This section describes a search among 10 crystals of space group Fmm2 for an effective hole mass of 1.6 mₑ (tolerance 0.1 mₑ). Candidates were calculated sequentially with PBEsol in VASP. For reference, the values of minimum direct gap obtained in earlier calculations are summarised below for all candidates.

| candidate | minimum direct gap (eV) |
|---|---|
| TiSi3O8 | 4.3 |
| Na2Ga2Te3Se | 0.5 |
| Cs2Tl2Br3Cl3 | 1.1 |
| Rb2Ti2Cu2PN3 | 1.0 |
| Cs2Al2Br3Cl3 | 1.9 |
| CsRbPt3S4 | 1.6 |
| Rb2Ti2Au2PN3 | 0.8 |
| Cs2Ga2Br3Cl3 | 1.6 |
| Al2Ga2SbAs3 | 0.7 |
| Cs2In2Br3Cl3 | 1.5 |

The choice of the next candidate draws on earlier results for crystals of space group Fmm2, in which a larger minimum direct gap was mostly accompanied by a larger effective hole mass.

1. The first calculation, for Rb2Ti2Au2PN3, yields an effective hole mass of 0.5 mₑ.
2. The result is under the target, so we moved to TiSi3O8, a crystal with a larger minimum direct gap (4.3 eV). Its value is 1.6 mₑ.

This is the crystal sought, identified after two runs.